We want the density of B2CS (R3m) to equal 3.09 g/cm³, within 0.01 g/cm³. The setting we vary is the pressure. Each run is a PBEsol calculation in GPAW. Only the following settings can be chosen for a run: 0, 1.5, 3 and 4.5 GPa.

The first run is at 0 GPa. It gives 3.07 g/cm³. The current value is too low. Here the physics helps, since pressure raises the density. The next setting is therefore 1.5 GPa. It gives 3.09 g/cm³. This result is within the tolerance. No more runs are needed.